Which of 10 crystals that contain titanium has a density of states near the Fermi level of 0.39 states/eV per atom, to within 0.04 states/eV per atom? I answer it with PBE in GPAW 26.7.0, one candidate after another. Each candidate's mean atomic mass, already known beforehand, is in the table below.

```
candidate    structure  mean atomic mass (u)
Zr4TiN5           C2/m                 48.28
TiTaGe2           Amm2                 93.52
TiTaIr4          F-43m                166.28
Ti2AlRu         P4/mmm                 55.95
SrTiSnPbSe6      F-43m                 93.52
Sr2TiNbO6       P4/mmm                 41.20
TiCoNiMo         F-43m                 65.36
Ti2GeC        P6_3/mmc                 45.09
CaTiRu2O6          R32                 38.61
TiMoSi2Ge2        F222                 57.54
```

For crystals that contain titanium, earlier results show the mean atomic mass and the density of states near the Fermi level mostly rising together. I use this to pick the next candidate.

SrTiSnPbSe6 goes first, at 0.51 states/eV per atom.

Too high, so I move to a lower mean atomic mass. TiMoSi2Ge2 has 57.54 u and comes out at 0.48 states/eV per atom.

That is too high, so I take a crystal with a lower mean atomic mass next: Zr4TiN5, whose mean atomic mass is 48.28 u. It gives 0.38 states/eV per atom.

That is within the tolerance, so this is the crystal the search was for.